### Biaxial strain in the (001) plane and the in-plane stress of TiNbAl2Ru4 (P4/mmm)

The target was an in-plane stress of 7.601 GPa, within 0.800 GPa, for TiNbAl2Ru4 (P4/mmm), to be reached by choosing the biaxial strain in the (001) plane. The calculations were done with PBEsol in VASP. Only -2, -1, +1 and +2 % were available as settings for the runs.

The first run, at -1 %, gave -4.251 GPa. The value so far was too low. Since more stretching needs more tensile stress, the next run used +2 %, which gave 7.924 GPa.

Since this lay within the tolerance, the search was complete. An interpolation between the results placed exactly 7.601 GPa at about +1.92 %.